## Selecting among sheets that contain cadmium by energy above the bulk

Among 9 sheets that contain cadmium, one with an energy above the bulk of 0.86 J/m², within 0.01 J/m², is sought. Calculations use SevenNet-0+D3(BJ) in SevenNet 0.13.0, one candidate per run.

For each candidate, the mean nearest-neighbour distance is available from earlier calculations. The values are as follows.

| candidate | form | mean nearest-neighbour distance (Å) |
|---|---|---|
| CdCl2 | 2 layers | 2.6601 |
| CdGeBr6 | 2 layers | 2.5514 |
| CdI2O6 | 2 layers | 1.9052 |
| CdI2 | 2 layers | 3.0029 |
| Cd2PCl | single layer | 2.5387 |
| ZnCdP2S6 | 2 layers | 2.1491 |
| CdPSe3 | single layer | 2.3297 |
| In2Cd2O5 | single layer | 2.2495 |
| ZnCdBr4 | 2 layers | 2.6710 |

The choice is guided by earlier results for sheets that contain cadmium: where the mean nearest-neighbour distance is larger, the energy above the bulk is mostly lower.

1. Candidate one, CdPSe3, yields 0.32 J/m².
2. To raise the value, ZnCdP2S6 (mean nearest-neighbour distance 2.1491 Å, so smaller) is tried: 0.30 J/m².
3. ZnCdP2S6 does not follow the rule of thumb. Its result moved away from the target, so mean nearest-neighbour distance alone does not decide. To raise the value, CdI2O6 (mean nearest-neighbour distance 1.9052 Å, so smaller) is tried: 0.86 J/m².

That meets the target within the tolerance. This crystal is the one sought, and the search ends here.